This entry searches 12 films with (010) faces that contain arsenic for one whose ionisation energy is 5.634 eV to within 0.020 eV. Candidates are calculated one after another with r2SCAN, using GPAW 26.7.0. All structures were first relaxed with PBE, and the properties were then calculated on those geometries.

The table below lists the band gap for each candidate, taken from earlier calculations.

```
candidate            crystal structure                    film  band gap (eV)
AlGaInAs3(010)                    Imm2                  10.4 Å           1.09
AlGa5As6(010)                       Cm                  18.3 Å           1.21
Al3GaAs3P(010)                      Cm                  10.0 Å           1.17
AlGaSbAs(010)                       Cm                   4.2 Å           1.91
Ga4SbAs2P(010)                      Cm                   4.1 Å           1.74
Al2Ga2InAs5(010)                    Cm                   4.1 Å           2.07
Al5Ga5In5As9P6(010)                  –  10 Å, P at the surface           1.11
Ga3As2P(010)                      Imm2                   6.0 Å           0.71
AlIn4As5(010)                       Cm                   8.6 Å           1.28
Al2GaAsP2(010)                    Imm2                  17.8 Å           1.32
In4SbAsP2(010)                      Cm                   8.7 Å           1.23
Ga5SbAs4(010)                       Cm                   6.2 Å           0.53
```

Earlier results for films with (010) faces that contain arsenic point to a tendency for the ionisation energy to be higher when the band gap is larger, and the search makes use of this.

First to be calculated is AlGaSbAs(010), which comes out at 5.610 eV.

As the result is too low, the search moves to a larger band gap and takes Al2Ga2InAs5(010) (2.07 eV), which comes out at 5.638 eV.

This result lies within the tolerance, and the crystal is the one sought.